### Finding the strain along [0001] under uniaxial stress that gives BN (wurtzite) a chosen minimum direct gap

For BN (wurtzite), which strain along [0001] under uniaxial stress gives a minimum direct gap of 9.238 eV, to within 0.060 eV? Calculations with G0W0@LDA, run in ABINIT, will tell us. Each crystal structure was first relaxed with PBEsol, and the calculations were then performed on the relaxed structures. Calculations are possible at 0, +1.2, +2.4 and +3.6 %, but not at any setting in between.

The first calculation is made at 0 % and gives 10.349 eV. At the extreme setting the value is too high. With no setting further out to try, the search has to continue on the opposite side, and +2.4 % is the next candidate. Its result is 9.737 eV.

From a straight line through the two most recent points, the target lies near +4.4 %. At +3.6 %, the nearest available setting, the result is 9.234 eV. This result is close enough to the target, so no further runs are needed.